Which of these 14 crystals that contain silicon has a longitudinal speed of sound of 6.3 km/s, to within 0.2 km/s? We find out by calculating candidates one after another with PET-MAD-S 1.6 in UPET. We already have the volume per atom of every candidate from earlier calculations. The table sums it up.

| candidate | structure | volume per atom (Å³) |
|---|---|---|
| HfTaSiC | R3m | 14.56 |
| SiGe5N8 | R-3m | 9.57 |
| SrMgSi | P-6m2 | 27.94 |
| K3AuSi4 | Pmmn | 29.10 |
| Y3Ag3SiPb2 | P-62m | 23.02 |
| PtIrSi2 | Pmn2_1 | 14.62 |
| Si6GeSn | Cm | 22.11 |
| WSiGe | Cmme | 14.20 |
| Si2GeSn2 | R3m | 26.46 |
| TiMoSi2 | Pmmm | 14.19 |
| Zr3TiPt4Si4 | Pm | 16.00 |
| Zr3Ta5Si8 | Pm | 15.86 |
| NbSi3C4 | R3m | 11.26 |
| HfTi3Si2Ge2 | Pm | 15.97 |

For crystals that contain silicon, earlier results point to a trend: as the volume per atom goes up, the longitudinal speed of sound mostly goes down. So a larger volume per atom suggests a lower longitudinal speed of sound, and we pick accordingly.

Starting with NbSi3C4, we get a longitudinal speed of sound of 9.5 km/s. That is too high, so we move to a crystal with a larger volume per atom: Y3Ag3SiPb2, at 23.02 Å³. It gives 4.0 km/s. Linear estimate from the last two results: a volume per atom of about 18.10 Å³. Among the candidates left, Zr3TiPt4Si4 is closest (16.00 Å³) and gives 5.2 km/s. That is too low, so we move to a crystal with a smaller volume per atom: TiMoSi2, at 14.19 Å³. It gives 6.2 km/s. The search ends here after four runs: TiMoSi2 gives 6.2 km/s, within tolerance of the target of 6.3 km/s.